# Finding the biaxial strain in its plane that gives W2MoSe2S4 (single layer) a chosen band gap

Suppose we need the band gap of W2MoSe2S4 (single layer) to be 1.0 eV, within 0.1 eV. We find the biaxial strain in its plane that achieves this by calculating with RPBE in GPAW at one setting after another. The structures themselves come from an earlier relaxation with PBEsol, not from the method used for the properties. Only a fixed set of settings is available for the runs, namely 0, +1, +2 and +4 %.

To start, we try +2 %, which gives 1.4 eV.

The result lies above the target, but from a single run the right direction is unknown. A run at +4 % gives 1.0 eV.

That is close enough to the target of 1.0 eV, and no further runs were needed. In total the search took two runs.